This search concerns CdIr4 (R-3m): which biaxial strain in the (0001) plane brings its mean nearest-neighbour distance to 2.7330 Å, within 0.0006 Å? Each run is a calculation with PET-OMat-S in UPET. Only the settings -1.5, -0.75, 0, +0.75 and +1.5 % are available for runs.

The first run, at 0 %, gives 2.7263 Å. As stretching a crystal usually moves its atoms apart, and the present result is too low, the setting +0.75 % lies on the appropriate side. Its run gives 2.7294 Å. By a linear estimate from the last two runs, the target lies near +1.62 %. The closest available setting, +1.5 %, gives 2.7327 Å. Since this is within the tolerance, the search is closed, having taken three runs in total.